### Finding the pressure that gives GaInTe2 (I222) a target lattice parameter a

We look for the pressure at which GaInTe2 (I222) has a lattice parameter a of 6.9034 Å, within 0.0100 Å, and run r2SCAN calculations in GPAW to find it. A run is possible at 0, 1, 2, 3 and 4 GPa, and at no setting in between or beyond.

We start at 0 GPa and obtain 6.9703 Å. Because the value is too high and pressure usually shortens the lattice parameters, the search chooses 2 GPa next. That run returns 6.8724 Å. A straight line through the last two runs reaches the target at about 1.4 GPa. The nearest available setting is 1 GPa, which gives 6.9204 Å. The search ends without a match. The target of 6.9034 Å lies between the results for the neighbouring settings 1 GPa and 2 GPa, yet both miss the tolerance. Of the two, 1 GPa comes closest with 6.9204 Å. Linear interpolation puts the target at roughly 1.4 GPa.